Density among crystals that contain oxygen

Calculations with PBE in VASP, done one candidate at a time, are used to find which of 11 crystals that contain oxygen has a density of 5.574 g/cm³ within 0.100 g/cm³. Known values of mean atomic mass for all candidates are listed below.

| candidate | structure | mean atomic mass (u) |
|---|---|---|
| HfO2 | F-43m | 70.2 |
| SbO4 | P4/mmm | 37.2 |
| Tm3ZrO | P6/mmm | 122.8 |
| ZrTaO4 | P2_1 | 56.0 |
| BeCdO2 | Pna2_1 | 38.4 |
| Ga2SnO | P4/mmm | 68.5 |
| LaHfO | P4/nmm | 111.1 |
| SiO2 | R-3m | 20.0 |
| Al3BiO | P6/mmm | 61.2 |
| Ge2Bi2O | P-3m1 | 115.8 |
| NaHfO | P-6m2 | 72.5 |

Within crystals that contain oxygen, earlier results link a higher mean atomic mass to a higher density in most cases, which guides the choice of candidates.

Tm3ZrO comes first. Its density is 6.772 g/cm³.

Too high a value calls for a lower mean atomic mass. The candidate Ge2Bi2O, with 115.8 u, is calculated next and gives 6.295 g/cm³.

A straight line through the last two results puts the target at a mean atomic mass of about 105.2 u. Of the remaining candidates, LaHfO comes nearest (111.1 u) and gives 7.823 g/cm³.

The result for LaHfO moved away from the target, against the rule of thumb, so the mean atomic mass is not all that counts. With the result too high, NaHfO is chosen for its lower mean atomic mass of 72.5 u. It returns 5.612 g/cm³.

This crystal matches the target of 5.574 g/cm³ and is the one that was looked for. The search ends after four runs.